This section describes a search for the pressure at which the calculated volume per atom of BaSrRu2O6 (Imm2) equals 11.794 Å³ within 0.050 Å³. All runs used PBEsol as implemented in SIESTA. Runs are available at 0, 5, 10 and 20 GPa and at no other settings.

A calculation at 0 GPa gives a value of 12.409 Å³. Because pressure lowers the volume per atom, a result that is too high points towards 5 GPa. The calculation at that setting gives 12.095 Å³.

From the last two runs, a linear estimate puts the target at approximately 9.8 GPa. At 10 GPa, the closest available setting, the value is 11.819 Å³. With 11.819 Å³ at 10 GPa, the target of 11.794 Å³ is reached. The search took three runs.